Which of the crystals that contain germanium has the wanted minimum direct gap

You want to know which of 9 crystals that contain germanium comes to a minimum direct gap of 4.925 eV, give or take 0.100 eV. I work through them one at a time with PBE0 in VASP. The geometries are those relaxed with PBEsol, a separate step with another method.

Here is the known mean atomic mass of every candidate.

```
candidate	mean atomic mass (u)
Mg4GeBr4 (P-43m)	54.39
Ba4GeTe4Se (R3m)	121.13
GeSn3Te4 (R3m)	117.39
Zr3Ge3N8 (R3)	43.12
Hf3Ge3N8 (R3)	61.82
SiGe3O8 (Cmmm)	31.16
GeSiC2 (P3m1)	31.18
Si3Ge (P3m1)	39.22
SiGe (wurtzite)	50.36
```

I let earlier results for crystals that contain germanium guide the choice. In those, the minimum direct gap is mostly smaller where the mean atomic mass is higher. For SiGe, the first candidate, the minimum direct gap comes out at 1.780 eV. Too low, so I move to a lower mean atomic mass. SiGe3O8 has 31.16 u and comes out at 4.996 eV. This meets the target 4.925 eV within the tolerance, and the search ends with this crystal.